Targeting a given minimum direct gap within crystals that contain scandium

Target: a minimum direct gap of 3.47 eV within 0.05 eV, among 9 crystals that contain scandium. Each candidate was calculated individually with PBEsol using VASP 6.6.1. For each candidate, the formation energy is available from earlier calculations and is given in the following table.

```
candidate	structure	formation energy (eV/atom)
ScGaN2	R3m	-1.09
KScHf2O6	P4/mmm	-3.07
Sc2AlIn3N6	Pmm2	-0.75
ScAl2In2N5	I-4m2	-0.87
YSc2InN4	R-3m	-1.44
MgSc2SnO6	P-6m2	-2.73
Lu2YScO6	R32	-3.53
YSc2InN4	P1	-1.43
Sc2AlInN4	C2/m	-1.25
```

Within crystals that contain scandium, earlier results link a higher formation energy to a smaller minimum direct gap in most cases. The candidates were chosen on this basis.

The first candidate is YSc2InN4 (P1), with a minimum direct gap of 0.70 eV.

Too low. Moving to a lower formation energy, the next candidate is Lu2YScO6 (-3.53 eV/atom), which yields 3.49 eV.

The target is met by Lu2YScO6, which gives 3.49 eV. The search took two runs.